**Identifying a crystal of suitable ionisation energy among films with (0001) faces**

The search covers 12 films with (0001) faces and seeks an ionisation energy of 8.563 eV, within 0.100 eV. The ionisation energy of each candidate is calculated separately with HSEsol in VASP. The crystal structures used in these calculations had previously been relaxed with PBEsol. The following table reports the band gap of each candidate from earlier calculations.

```json
[
  {"candidate": "Ge15P2N18(0001)", "crystal structure": "–", "film": "8 Å, P at the surface", "band gap (eV)": 2.1},
  {"candidate": "SnO2(0001)", "crystal structure": "P3_221", "film": "10.4 Å", "band gap (eV)": 3.3},
  {"candidate": "Gd2SeO2(0001)", "crystal structure": "–", "film": "12 Å, Se at the surface", "band gap (eV)": 1.7},
  {"candidate": "Ge(0001)", "crystal structure": "P6_3/mmc", "film": "6.6 Å, H-capped", "band gap (eV)": 1.4},
  {"candidate": "SiO2(0001)", "crystal structure": "P3_121", "film": "9.1 Å", "band gap (eV)": 5.3},
  {"candidate": "MgGeO3(0001)", "crystal structure": "R-3", "film": "4.6 Å", "band gap (eV)": 4.8},
  {"candidate": "Mg2Pt3O8(0001)", "crystal structure": "R-3m", "film": "14.5 Å", "band gap (eV)": 3.0},
  {"candidate": "Li2MgPb(0001)", "crystal structure": "P6_3/mmc", "film": "4.3 Å", "band gap (eV)": 0.7},
  {"candidate": "Ge15As2N18(0001)", "crystal structure": "–", "film": "8 Å, As at the surface", "band gap (eV)": 2.0},
  {"candidate": "Ge3N4(0001)", "crystal structure": "–", "film": "8 Å, N at the surface", "band gap (eV)": 1.9},
  {"candidate": "Gd2O3(0001)", "crystal structure": "–", "film": "12 Å, O at the surface", "band gap (eV)": 5.2},
  {"candidate": "Sn3N4(0001)", "crystal structure": "P6_3/m", "film": "3.4 Å", "band gap (eV)": 2.3}
]
```

Within films with (0001) faces, earlier results link a larger band gap to a higher ionisation energy in most cases. The candidates are chosen accordingly.

The first candidate is Ge3N4(0001), with an ionisation energy of 6.816 eV.

Because the result is too low, SnO2(0001) is calculated next. Its band gap of 3.3 eV is larger, and it yields 8.628 eV.

This crystal fulfils the condition, which concludes the search.